What biaxial strain in the (001) plane brings the band gap of WO3 (P4/nmm) to a target value

Which biaxial strain in the (001) plane brings the band gap of WO3 (P4/nmm) to 2.220 eV, give or take 0.004 eV? The calculations below, done with HSE06@PBE in GPAW, settle it. For the structures themselves, a prior relaxation with PBEsol was used. Settings other than -1.5, -0.75, 0, +0.75 and +1.5 % could not be run, so only those values are covered.

I began at +0.75 % and got 2.182 eV. That is too low, and one run doesn't show which way to go, so the second run is at -0.75 %. It gives 2.219 eV. That matches 2.220 eV within tolerance, so the search is done.